Finding the biaxial strain in the (001) plane that gives FeCoNiPt (Pmmm) the mean nearest-neighbour distance I want

Which biaxial strain in the (001) plane brings the mean nearest-neighbour distance of FeCoNiPt (Pmmm) to 2.523 Å, within 0.003 Å, can be answered with PBEsol calculations in GPAW, and that is what was done here. We can run the calculation at -1, 0, +1 and +2 % and at no other setting.

Starting at 0 %, the calculation yields 2.548 Å.

Because stretching a crystal usually moves its atoms apart, a result that is too high points toward -1 %. Running that setting gives 2.522 Å.

That is within the tolerance of the target, so the search stops here.